Target: a band gap of 1.67 eV, within 0.10 eV, among 12 crystals that contain oxygen. Each candidate is calculated in turn with vdW-DF-C09 in SIESTA 5.4.2.

Below are the candidates with their formation energy, obtained in earlier calculations.

| candidate | structure | formation energy (eV/atom) |
|---|---|---|
| SrZrO3 | I4/mcm | -3.636 |
| Sr2HfPbO6 | P4/mmm | -2.818 |
| SnO2 | fluorite | -1.629 |
| WO3 | P6/mmm | -2.286 |
| SiO2 | rutile | -2.847 |
| SrSnO3 | Imma | -2.577 |
| HfCdMoO6 | P312 | -2.550 |
| Sr2MgWO6 | I4/m | -3.120 |
| ZnHgO2 | P3m1 | -0.974 |
| BaSbO3 | R-3 | -2.333 |
| Ba2SO | P4/mmm | -2.471 |
| MgZn2CdO4 | Pm | -1.848 |

Among crystals that contain oxygen, a higher formation energy has mostly gone with a smaller band gap in earlier results, and the search uses this as a guide.

A first calculation for BaSbO3 returns 0.40 eV.

That is too low, so a crystal with a lower formation energy is next: SiO2, with a formation energy of -2.847 eV/atom. It gives 5.04 eV.

The next choice follows a straight line through the last two results, which reaches the target at a formation energy near -2.474 eV/atom. Nearest remaining is Ba2SO (-2.471 eV/atom), with 1.59 eV.

The crystal meets the requirement, so no further candidates are checked. Total: three runs.